The search looked for a mean nearest-neighbour distance of 2.7113 Å, within 0.0300 Å, among 8 crystals that contain tantalum. Each candidate was calculated in turn in VASP 6.6.1 at the PBEsol level.

The mean atomic mass was already known for each candidate and is listed below.

```
candidate,mean atomic mass (u)
TaSi2 (fluorite),79.0
HfTi2TaO8 (Pmmm),48.6
HfTaNiSi2 (I-4m2),94.9
Ti2TaVO8 (Pmmm),38.0
TaNb3N4 (C2),64.5
TiTaNbC3 (Pm),59.6
TaAl2PO8 (P2),32.8
MgTa3 (Pm-3n),141.8
```

The choice of candidates followed earlier results for crystals that contain tantalum, in which a higher mean atomic mass mostly came with a larger mean nearest-neighbour distance.

The search began with HfTaNiSi2, which gave 2.4749 Å.

Too low. The search moved to a higher mean atomic mass and chose MgTa3, at 141.8 u, which gave 2.6926 Å.

This was the crystal sought, and the search ended after two runs.